Goal: the pressure at which Ca2FeMoBi4 (P-4m2) has a volume per atom of 25.19 Å³, within 0.10 Å³. Calculations with MACE-MPA-0 in MACE. Settings other than 0, 1.5, 3, 4.5 and 6 GPa cannot be run.

At 0 GPa the result is 26.66 Å³. The value is too high. Since pressure lowers the volume per atom, the next setting is 1.5 GPa, which gives 25.86 Å³.

A straight line through the last two results points to about 2.8 GPa. 3 GPa is the nearest setting and gives 25.19 Å³. The target of 25.19 Å³ is met within tolerance, so the search stops here.